Among 11 crystals of space group R3m that contain tellurium, one with a minimum direct gap of 0.5 eV, within 0.1 eV, was sought. Each candidate was calculated in turn with LDA in SIESTA 5.4.2. Before these calculations, the structures had been relaxed with PBE+D3(BJ).

The candidates, with their mean atomic mass as already known:

| candidate | mean atomic mass (u) |
|---|---|
| Y4Te3S3 | 83.5 |
| BiSb3Te2Se4 | 114.5 |
| ScInTeSe2 | 89.1 |
| Ga2TeSe | 86.5 |
| ZnSnTe2 | 109.8 |
| BiSb3Te4Se2 | 124.3 |
| MoTeSe | 100.8 |
| Bi4Te3S3 | 131.5 |
| ScSb3Te2Se4 | 98.1 |
| ScAlTeSe2 | 71.5 |
| ScSbTeSe2 | 90.5 |

Earlier results for crystals of space group R3m that contain tellurium showed that those with a higher mean atomic mass mostly had a smaller minimum direct gap. This guided the choice of candidates.

1. The search began with BiSb3Te2Se4, which gave 0.3 eV.
2. Since the value fell short of the target, ZnSnTe2, with its lower mean atomic mass of 109.8 u, was taken next, giving 0.5 eV.

Its result matched 0.5 eV within the tolerance, which made it the crystal looked for.